For GaBP2 (R3m), the biaxial strain in the (0001) plane is varied until the band gap is within 0.020 eV of 1.381 eV. The runs use HSE06@PBE in GPAW. Geometries come from a prior relaxation with PBE. The available settings are limited to -1.6, -0.8, 0, +0.8 and +1.6 %.

The first run, at -1.6 %, gives 0.949 eV. Starting from an extreme setting gave a value that is too low. That leaves settings on one side only, and the next run, with 0 %, gives 1.200 eV.

From a straight line through the two latest points, the target lies at about +1.15 %. At +0.8 %, the nearest setting, the result is 1.304 eV. A straight line through the last two runs reaches the target at about +1.39 %. The nearest available setting is +1.6 %, which gives 1.393 eV. The value falls inside the tolerance, which ends the search.